Out of 15 crystals with the Heusler structure, we want the one with a Young's modulus of 60 GPa, within 10 GPa. Calculations use PBE in VASP and treat one candidate at a time. Previous calculations have already given the mean nearest-neighbour distance of all candidates, summarised below.

| candidate | mean nearest-neighbour distance (Å) |
|---|---|
| AlFe2W | 2.53 |
| Ta2OsW | 2.78 |
| TiBeCo2 | 2.42 |
| TiMnCo2 | 2.53 |
| Li2ZnAl | 2.69 |
| PrMgCd2 | 3.20 |
| BaSrCd2 | 3.61 |
| LiCrRu2 | 2.52 |
| AgAuPb2 | 3.17 |
| Ru2SiAs | 2.61 |
| Ta2OsMo | 2.77 |
| NbAlW2 | 2.76 |
| RuWMo2 | 2.72 |
| Sc2CuAg | 2.91 |
| Li2TlPb | 3.06 |

For crystals with the Heusler structure, earlier results suggest a simple rule: a larger mean nearest-neighbour distance usually means a lower Young's modulus. We let this rule steer the search. Our first candidate, BaSrCd2, gives 33 GPa. With the value too low, the next choice is PrMgCd2, which has a smaller mean nearest-neighbour distance of 3.20 Å and gives 59 GPa. This crystal matches the target of 60 GPa, and the search ends after two runs.